For CaVO3 (cubic perovskite), the pressure is changed until the density is 4.432 g/cm³, within 0.010 g/cm³. All runs are done with PBE in VASP. Only the values 0, 3, 6, 9 and 12 GPa can be sampled in the calculations.

The first run, at 9 GPa, gives 4.380 g/cm³. The value so far is too low. We know that pressure raises the density. The next run therefore used 12 GPa. It gave 4.438 g/cm³. This meets the target of 4.432 g/cm³ within the tolerance. The search ends. Interpolation between the runs gives about 11.69 GPa for a value of exactly 4.432 g/cm³.